A target minimum direct gap among crystals of space group R3m

There are 10 crystals of space group R3m to choose from. We look for one with a minimum direct gap of 0.9 eV, within 0.1 eV, calculating one candidate at a time with vdW-DF in SIESTA. The structures used here come from an earlier relaxation with PBE+D3(BJ).

For each candidate, the mean atomic mass is known in advance, as listed below.

| candidate | mean atomic mass (u) |
|---|---|
| GaInS2 | 62.17 |
| BiSbTe3 | 142.71 |
| YAlO3 | 32.78 |
| SnPbAs2 | 118.94 |
| WTeS | 114.50 |
| GaSe | 74.35 |
| AlInO3 | 37.96 |
| WMoS4 | 68.01 |
| CaMg2HgO4 | 44.16 |
| NaBiAsBr | 96.70 |

Among crystals of space group R3m, a higher mean atomic mass has in earlier results mostly gone together with a smaller minimum direct gap. The search draws on this tendency.

The first candidate is CaMg2HgO4. Its minimum direct gap comes out as 1.6 eV. The next candidate, GaSe, has a higher mean atomic mass of 74.35 u, since the last result was too high. It gives 0.9 eV. This meets the target of 0.9 eV within the tolerance. The crystal sought has been found after two runs.